The in-plane stress of Se (P3_221) as the biaxial strain in the (0001) plane is varied

The aim was an in-plane stress of -0.282 GPa for Se (P3_221), within 0.050 GPa, by varying the biaxial strain in the (0001) plane. Calculations used PBE+D3(BJ) in Quantum ESPRESSO. Only -1.6, -0.8, +0.8 and +1.6 % are available as settings for the runs.

At +0.8 %, the result is 0.240 GPa. It is known that more stretching needs more tensile stress. The result so far was too high, so the next setting was -0.8 %. This gave -0.255 GPa. The target was -0.282 GPa, and this result is within the tolerance. The search ended after two runs.